## Finding the biaxial strain in the (010) plane that gives WMo (Cmmm) a chosen Fermi velocity

The task is to find the biaxial strain in the (010) plane at which the Fermi velocity of WMo (Cmmm) reaches 8.056 ×10⁵ m/s, within 0.020 ×10⁵ m/s. Calculations with r2SCAN in Quantum ESPRESSO 7.5 answer it. The structures used here come from an earlier relaxation with LDA. The search is limited to 0, +1.5, +3 and +4.5 %. Runs cannot be made at any other setting.

The first run is at +3 %. It gives 8.304 ×10⁵ m/s. That is too high. The direction is not yet known. A second run goes at +4.5 %. It gives 8.050 ×10⁵ m/s. This lies within the tolerance. The search took two runs.